Target: elastic constant C11 of 87 GPa, within 5 GPa, among 14 crystals of space group R3m. Method PBE+D3(BJ), program VASP 6.6.1, one candidate per run. The table below lists the mean nearest-neighbour distance for each candidate, as obtained in earlier calculations.

| candidate | mean nearest-neighbour distance (Å) |
|---|---|
| SnSeS | 2.71 |
| Al2SeS | 2.38 |
| CdSnS2 | 2.55 |
| CdPbTe2 | 2.90 |
| MoAsBr | 2.57 |
| CeZrS2O2 | 2.36 |
| NbSbN2Cl2 | 2.32 |
| Mg2AsI | 2.60 |
| Sc2Te2Se | 2.77 |
| Sc2TeSe2 | 2.73 |
| Zr2BrN2Cl | 2.36 |
| WSeS | 2.45 |
| Zn2PI | 2.40 |
| GaInSe2 | 2.57 |

For crystals of space group R3m, a larger mean nearest-neighbour distance has mostly been found together with a lower elastic constant C11 in earlier results. The next candidate was selected on this basis.

For Al2SeS, taken first, the elastic constant C11 is found to be 103 GPa. The value exceeds the target. A larger mean nearest-neighbour distance is chosen, that of WSeS (2.45 Å), giving 228 GPa. Contrary to expectation, WSeS lies further from the target. So the mean nearest-neighbour distance alone does not decide the outcome, and the search goes on. To bring the value down, CdPbTe2 is calculated (mean nearest-neighbour distance 2.90 Å, larger): 36 GPa. Linear estimate: mean nearest-neighbour distance about 2.78 Å. The closest remaining candidate is Sc2Te2Se, at 2.77 Å. Result: 84 GPa. This result meets the target of 87 GPa, so the crystal sought has been found, after four runs.